Ba2ZrTiO6 (Amm2) and biaxial strain in the (001) plane: a step-by-step search for a wanted mean nearest-neighbour distance

This search asks which biaxial strain in the (001) plane gives Ba2ZrTiO6 (Amm2) a mean nearest-neighbour distance of 2.132 Å, with a tolerance of 0.001 Å. The answer comes from a series of calculations with PBEsol in VASP 6.6.1. Only 0, +1, +2 and +3 % are available as settings for the runs, and any answer must be chosen from among them.

Our first calculation, at 0 %, yields 2.126 Å.

Since the result so far is too low and since stretching a crystal usually moves its atoms apart, the sensible next step is +2 %. Running it gives 2.133 Å.

That result is close enough to the target, 2.132 Å, and the search ends after two runs.